# Finding the biaxial strain in the (001) plane that gives VMo3Si4Ge4 (Imm2) a chosen volume per atom

We want the biaxial strain in the (001) plane that brings the volume per atom of VMo3Si4Ge4 (Imm2) to 14.49 Å³, to within 0.03 Å³. Calculations with SevenNet-0 in SevenNet are used to find it. Runs are limited to -1.2, 0, +1.2 and +2.4 %, and no other setting can be chosen.

Our first setting is 0 %. The result is 14.30 Å³. The current value is too low. Since stretching a crystal usually gives it more volume, the next setting has to lie on the side that corrects this, which is +2.4 %. It gives 14.71 Å³.

The linear estimate from the last two runs is about +1.1 %, so the next run is at +1.2 %, the nearest available setting. It gives 14.50 Å³. With that, the target is reached within the tolerance and the workflow stops.